# Mean nearest-neighbour distance of Li2InPb (Heusler) as a function of biaxial strain in the (001) plane

At which biaxial strain in the (001) plane does the mean nearest-neighbour distance of Li2InPb (Heusler) come to 2.985 Å, within 0.001 Å? Calculations with PBEsol in GPAW are used to answer this. Only the following settings can be computed: 0, +1, +2 and +3 %.

The first run, at 0 %, gives 2.968 Å. The next run uses +1 % and gives 2.977 Å. It was chosen because the value so far is too low and stretching a crystal usually moves its atoms apart.

The last two runs define a straight line that meets the target at about +1.9 %. Running at the nearest available setting, +2 %, gives 2.985 Å. With this result the target of 2.985 Å is met within the tolerance, after three runs in total.